# Lattice parameter a of Ge4TeSe3 (R3m) as a function of pressure

Target: a lattice parameter a of 7.9182 Å for Ge4TeSe3 (R3m), within 0.0100 Å. Setting: pressure. Method: LDA in CP2K 2026.2. Runs can be done only at 0, 2, 4 and 8 GPa, and at no other settings.

The first run, at 2 GPa, gives 7.8419 Å. 0 GPa comes next, because the value is too low and pressure usually shortens the lattice parameters. This run gives 7.9129 Å. That is within tolerance of the target, so the search stops here after two runs.